**The thickness of a film with (10-10) faces at which Zn2SeS (P6_3mc) reaches a target electron affinity**

We determine the thickness of a film with (10-10) faces at which Zn2SeS (P6_3mc) has an electron affinity of 3.98 eV. The tolerance is 0.01 eV. Calculations use LDA as implemented in CP2K. The geometries come from an earlier relaxation with PBEsol. Calculations are available only at 6.7, 10.1, 13.4 and 16.8 Å.

We start at 10.1 Å. This gives 4.06 eV. This is above the target. We probe a second setting, 16.8 Å, to find the trend. The result is 4.16 eV.

The change moved away from the target. The next run is on the opposite side, at 6.7 Å. This yields 3.98 eV. With this result inside the tolerance, the search stops.